**Share of Pt replaced by Sn as a route to a target lattice parameter a in PtSe2 (CdI2 type)**

Calculations with PBE+D3(BJ) in VASP are used to find the share of Pt replaced by Sn at which PtSe2 (CdI2 type) has a lattice parameter a of 3.814 Å. A deviation of up to 0.003 Å is accepted. Only 0, 33.3, 66.7 and 100 % are possible as settings for the runs.

Starting at 0 %, the calculation gives 3.772 Å. An end setting was tried first, and the value it gave lies below the target. The remaining candidates are therefore all on one side. 33.3 % is next and yields 3.805 Å. That step went the right way, though not far enough. A run at 66.7 %, further in the same direction, gives 3.813 Å. That meets the target within the tolerance, so the search finishes with three runs.